The task in this entry is to find, among 13 films that contain antimony, one whose surface energy is 0.58 J/m² within 0.02 J/m². Each candidate is calculated separately with PET-MAD-S 1.6 in UPET.

I list the mean nearest-neighbour distance of each candidate as found in earlier calculations.

```json
[
  {"candidate": "In2SbP(11-20)", "crystal structure": "R3m", "film": "6.6 Å", "mean nearest-neighbour distance (Å)": 2.61},
  {"candidate": "Al5SbAs3P(11-20)", "crystal structure": "R3m", "film": "6.0 Å", "mean nearest-neighbour distance (Å)": 2.43},
  {"candidate": "Al2SbP(11-20)", "crystal structure": "R3m", "film": "4.1 Å", "mean nearest-neighbour distance (Å)": 2.38},
  {"candidate": "Al2GaSbAs2(11-20)", "crystal structure": "P3m1", "film": "4.2 Å", "mean nearest-neighbour distance (Å)": 2.44},
  {"candidate": "ZnSnSbAs(11-20)", "crystal structure": "R3m", "film": "10.6 Å", "mean nearest-neighbour distance (Å)": 2.56},
  {"candidate": "PbSbAsO6(11-20)", "crystal structure": "P312", "film": "7.8 Å", "mean nearest-neighbour distance (Å)": 1.89},
  {"candidate": "LiSbTe2(11-20)", "crystal structure": "P-3m1", "film": "8.5 Å", "mean nearest-neighbour distance (Å)": 2.78},
  {"candidate": "KSbS2(001)", "crystal structure": "C2/c", "film": "11.9 Å", "mean nearest-neighbour distance (Å)": 2.60},
  {"candidate": "In3Sb2As(100)", "crystal structure": "I-4m2", "film": "6.8 Å", "mean nearest-neighbour distance (Å)": 2.73},
  {"candidate": "Ga5SbAs2P2(100)", "crystal structure": "Imm2", "film": "4.0 Å", "mean nearest-neighbour distance (Å)": 2.36},
  {"candidate": "InAlSb2(11-20)", "crystal structure": "R3m", "film": "6.8 Å", "mean nearest-neighbour distance (Å)": 2.69},
  {"candidate": "GaInSb2(11-20)", "crystal structure": "R3m", "film": "6.6 Å", "mean nearest-neighbour distance (Å)": 2.69},
  {"candidate": "AlIn2Sb3(010)", "crystal structure": "Imm2", "film": "6.8 Å", "mean nearest-neighbour distance (Å)": 2.74}
]
```

Among films that contain antimony, a larger mean nearest-neighbour distance has mostly gone with a lower surface energy in earlier results. I let this guide which candidate to try.

1. A first calculation, for In3Sb2As(100), gives a surface energy of 0.51 J/m².
2. The result stays under the target, so the next candidate should have a smaller mean nearest-neighbour distance. For In2SbP(11-20), with 2.61 Å, I get 0.54 J/m².
3. On a straight line through the last two results the target lies at a mean nearest-neighbour distance of about 2.45 Å, so I go to Al2GaSbAs2(11-20), which comes nearest among the rest at 2.44 Å. It yields 0.55 J/m².
4. From the last two results, a straight line points to a mean nearest-neighbour distance of about 1.93 Å. I take PbSbAsO6(11-20), whose mean nearest-neighbour distance of 1.89 Å is the closest remaining, and get 0.97 J/m².
5. A linear estimate from the last two results places the target near a mean nearest-neighbour distance of 2.40 Å. The closest remaining candidate is Al2SbP(11-20) (2.38 Å). It gives 0.55 J/m².
6. A straight line through the last two results puts the target at a mean nearest-neighbour distance of about 2.35 Å. Of the candidates left, Ga5SbAs2P2(100) comes nearest with 2.36 Å, and it gives 0.56 J/m².

With this result the crystal matches the target, and I stop.